We want to find the share of Na replaced by Li at which NaRhO2 (R-3m) has a Young's modulus of 167.4 GPa, to within 2.0 GPa. The calculations are done with PBEsol in VASP 6.6.1. Each run must use one of the settings 0, 33.3, 66.7 and 100 %. Other settings are not available.

At 66.7 %, the first calculation gives 154.5 GPa. Too low. To learn the direction, we make a second run at 100 %, which yields 136.8 GPa. A straight line through the two latest points gives about 42 %. We run the nearest available setting, 33.3 %, and get 167.3 GPa. Since this value is within the tolerance, we stop here, after three runs.